The aim is to find, among 13 crystals that contain silicon, one with a Debye temperature of 427.84 K within 10.00 K. Candidates are calculated one at a time with PET-OMAD-S in UPET. The table below lists the mean nearest-neighbour distance for each candidate, taken from earlier calculations.

| candidate | structure | mean nearest-neighbour distance (Å) |
|---|---|---|
| Si2Ge3SnN8 | Pm | 1.80 |
| Ti2SiC | Imm2 | 2.12 |
| SiSn3C4 | P-43m | 2.02 |
| CdSiAs2 | I-42d | 2.43 |
| BeAg2SiS4 | C2 | 2.17 |
| Si3Ge2SnC2 | Cmm2 | 2.08 |
| PdPtSi | half-Heusler | 2.45 |
| NbNiRuSi2 | I-4m2 | 2.40 |
| Si7Ge3 | Imm2 | 2.36 |
| CoNi3Si8 | Pm-3m | 2.31 |
| ZrHfSi2SeS | Imm2 | 2.62 |
| SiPb2 | Imm2 | 2.73 |
| WSiGe | I4mm | 2.62 |

The choice is guided by earlier results for crystals that contain silicon: in these, a larger mean nearest-neighbour distance mostly accompanies a lower Debye temperature.

The search begins with SiPb2. Its Debye temperature is calculated as 139.91 K.

Since the result is too low, CoNi3Si8 is chosen next for its smaller mean nearest-neighbour distance of 2.31 Å. The result is 535.67 K.

From a straight line through the last two points, a mean nearest-neighbour distance of about 2.42 Å is expected to meet the target. CdSiAs2 comes closest at 2.43 Å and gives 286.79 K.

A straight line through the last two results puts the target at a mean nearest-neighbour distance of about 2.36 Å. Of the candidates left, Si7Ge3 comes nearest (2.36 Å), and it gives 454.29 K.

By a linear estimate from the last two results, the target corresponds to a mean nearest-neighbour distance of about 2.37 Å. The nearest remaining candidate is NbNiRuSi2, at 2.40 Å. It gives 428.60 K.

The crystal therefore meets the requirement, and the search stops after five runs.